**Finding the thickness of a film with (0001) faces that gives Li (hcp) the work function we want**

So, for Li (hcp): which thickness of a film with (0001) faces brings its work function to 3.31 eV, to within 0.01 eV? We'll work it out with PBEsol, using Quantum ESPRESSO 7.5. We can only run it at 5, 10, 15 and 20 Å, so those are the settings to pick from.

We start at 5 Å and get 3.45 eV. Too high on the first try, and that was at the end of the range, so there is nothing further in that direction. We go to 10 Å, which comes out at 3.39 eV.

The last step went the right way but not far enough, so we go further, to 20 Å. That gives 3.28 eV. With the target between the runs at 10 Å and 20 Å, 15 Å is the natural next step. It gives 3.30 eV. This is close enough to 3.31 eV, within the tolerance, so the search is done after four runs.